Among 10 crystals that contain aluminium, one with a minimum direct gap of 2.637 eV (tolerance 0.080 eV) is sought. Candidates are calculated one after the other with r2SCAN+D4 in the unnamed code. The table below gives the mean nearest-neighbour distance of the candidates, as obtained in earlier calculations.

```
candidate	structure	mean nearest-neighbour distance (Å)
Al2Se2S	Imm2	2.277
AlGa4InSb6	R3	2.659
Al3BP4	P-43m	2.167
GaAlAs2	P-4m2	2.447
AlIn3Se4	P1	2.547
GaAlN2	P3m1	1.901
AlGaO3	R-3	1.872
Al4Te2SeS	P3m1	2.518
GaAlP2	I-42d	2.358
Mg2AlInO5	P6_3/mmc	1.937
```

Earlier results for crystals that contain aluminium show that those with a larger mean nearest-neighbour distance mostly have a smaller minimum direct gap. This guides the choice of the next candidate. A first calculation, for AlGaO3, yields 5.213 eV. This is too high, so a crystal with a larger mean nearest-neighbour distance is next: GaAlAs2, whose mean nearest-neighbour distance is 2.447 Å. It gives 1.607 eV. From a linear estimate through the last two results, the target lies near a mean nearest-neighbour distance of 2.283 Å. The closest remaining candidate is Al2Se2S, at 2.277 Å, which gives 2.686 eV. This crystal therefore meets the requirement, which completes the search.